**Search over pressure for the density of ReWO6 (P4/mmm)**

Goal: find the pressure at which the density of ReWO6 (P4/mmm) reaches 7.22 g/cm³, within 0.02 g/cm³. Calculations with PBEsol in VASP 6.6.1. We can compute at 0, 4, 8 and 12 GPa, and at no setting in between.

The first calculation, at 0 GPa, returns 7.12 g/cm³. As pressure raises the density, a value that is too low calls for a step toward 4 GPa. That run gives 7.23 g/cm³. That meets the target of 7.22 g/cm³ within tolerance. Search closed after two runs.